The search covers 11 crystals that contain molybdenum and looks for a maximum zone-centre phonon frequency without LO shift of 649.1 cm⁻¹ within 20.0 cm⁻¹. Each candidate is calculated in turn with PBEsol in the unnamed plane-wave code.

The volume per atom of every candidate is known from earlier calculations and is listed below.

```
candidate  structure  volume per atom (Å³)
WMoN2         Pmc2_1                  9.90
TiMoSi          P3m1                 15.53
CoCuAgMo       F-43m                 13.24
NbMo3N4        P-6m2                 10.01
TaRhWMo        F-43m                 15.53
NbW2Mo          Pmmm                 15.97
TaMo2SiC4       P3m1                 12.31
CoCuRhMo       I-4m2                 12.50
TaMoC2           R3m                 13.12
Nb5WMo4       P4/mmm                 16.34
AlMoO4          Cmmm                  9.84
```

For crystals that contain molybdenum, the maximum zone-centre phonon frequency without LO shift is mostly lower where the volume per atom is larger, according to earlier results. The next candidate is chosen on this basis.

First, NbMo3N4 is calculated. Its maximum zone-centre phonon frequency without LO shift is 620.2 cm⁻¹. Too low. A candidate with a smaller volume per atom is next, AlMoO4 (9.84 Å³), which gives 845.5 cm⁻¹. Too high. A candidate with a larger volume per atom is next, WMoN2 (9.90 Å³), which gives 655.8 cm⁻¹. With this crystal the target 649.1 cm⁻¹ is met, and the search ends after three runs.